**TiAl3 (I4/mmm): steering its volume per atom with the strain along [001] under uniaxial stress**

For TiAl3 (I4/mmm), the goal is a volume per atom of 14.915 Å³, with a tolerance of 0.010 Å³. The setting to vary is the strain along [001] under uniaxial stress, and each run is an LDA calculation in CP2K 2026.2. The available runs cover -0.8, 0, +0.8 and +1.6 % and nothing in between.

The first run, at +0.8 %, gives 15.089 Å³.

The value so far is too high. Since stretching a crystal usually gives it more volume, the next setting to try is -0.8 %, which gives 14.919 Å³. This result falls inside the tolerance, and the search stops here.